**Screening crystals of three elements for a desired density of states near the Fermi level**

Calculations with LDA+U in GPAW 26.7.0 are made for one candidate after another, to find which of 10 crystals of three elements has a density of states near the Fermi level of 0.68 states/eV per atom within 0.02 states/eV per atom. The crystal structures had been relaxed beforehand with a different method, r2SCAN. Each candidate's mean atomic mass is known beforehand and given in the table.

| candidate | mean atomic mass (u) |
|---|---|
| MnHO2 (Cmcm) | 21.99 |
| BaCuO2 (Cmcm) | 58.22 |
| Pd2PbO3 (Cmmm) | 78.01 |
| TiBiO3 (R3m) | 60.97 |
| BaCuO2 (Pmma) | 58.22 |
| RuBiO3 (R3m) | 71.61 |
| Cu2PbO3 (Cmmm) | 63.71 |
| LaNiO3 (cubic perovskite) | 49.12 |
| NbVO4 (I-4m2) | 34.64 |
| CuSnO3 (R-3) | 46.05 |

Previous calculations on crystals of three elements show a tendency for the density of states near the Fermi level to be higher when the mean atomic mass is higher, and this informs the selection. The first candidate is CuSnO3, whose density of states near the Fermi level comes out as 0.54 states/eV per atom. The value lies below the target. The next candidate has a higher mean atomic mass: BaCuO2 (Cmcm), at 58.22 u, which gives 0.17 states/eV per atom. The result for BaCuO2 (Cmcm) moved away from the target, contrary to the rule of thumb. The mean atomic mass therefore does not decide the matter alone. The search continues. Since the result is too low, Pd2PbO3 is chosen next for its higher mean atomic mass of 78.01 u. The result is 0.68 states/eV per atom. With the target at 0.68 states/eV per atom, this result is close enough, and the search concludes with this crystal.